Finding the biaxial strain in the (0001) plane at which PtSnSeS3 (P3m1) reaches a given mean nearest-neighbour distance

Using PBE+D3(BJ) in VASP, we search for the biaxial strain in the (0001) plane at which the mean nearest-neighbour distance of PtSnSeS3 (P3m1) lies within 0.0010 Å of 2.5252 Å. Only the settings -0.8, 0, +0.8 and +1.6 % are open to calculation, so the search proceeds over this list alone.

Starting at 0 %, we find 2.5103 Å. So far the value is too low. Since stretching a crystal usually moves its atoms apart, the next setting should lie on the side that corrects this, and we therefore try +0.8 %, which gives 2.5180 Å.

From a linear estimate through the last two runs, the target should lie near +1.55 %. The closest setting on offer is +1.6 %, which gives 2.5257 Å. This falls within the tolerance, and with it the search ends after three runs in all.